Selection of crystals of three elements with a given maximum zone-centre phonon frequency without LO shift

The aim is to find, among 13 crystals of three elements, one with a maximum zone-centre phonon frequency without LO shift of 351.45 cm⁻¹ within 30.00 cm⁻¹. Candidates are calculated one after the other with PET-MAD-S 1.6 in UPET 0.3.1.

Earlier calculations give the volume per atom for every candidate, as shown in the following table.

```
candidate         volume per atom (Å³)
Na3VSe4 (I-43m)                   24.6
ZnSiO3 (R3c)                       8.4
GaBP2 (P-4m2)                     15.6
WMoO4 (P2_1/c)                    11.0
MgPbSe2 (P3m1)                    32.2
Hg3Se2S (P-3m1)                   23.0
Na2Hf3Cl8 (R3m)                   23.3
GaB2P3 (P3m1)                     14.3
LuZrAu4 (C2/m)                    19.2
Al6AsN5 (P3m1)                    12.2
MgCu4S5 (I-4)                     18.2
Pt2PN3 (P2_1)                     11.0
Sc2Ga3Sb5 (Imm2)                  31.8
```

The choice is guided by earlier results for crystals of three elements, in which a larger volume per atom mostly coincides with a lower maximum zone-centre phonon frequency without LO shift.

1. A first calculation for LuZrAu4 gives 173.11 cm⁻¹.
2. This is too low, so a crystal with a smaller volume per atom is next: GaB2P3, with a volume per atom of 14.3 Å³. It gives 757.85 cm⁻¹.
3. Joining the last two results by a straight line gives about 17.7 Å³ as the volume per atom for the target. MgCu4S5, with 18.2 Å³, is nearest among those left and gives 348.54 cm⁻¹.

The crystal matches the target value 351.45 cm⁻¹ within the tolerance, which ends the search.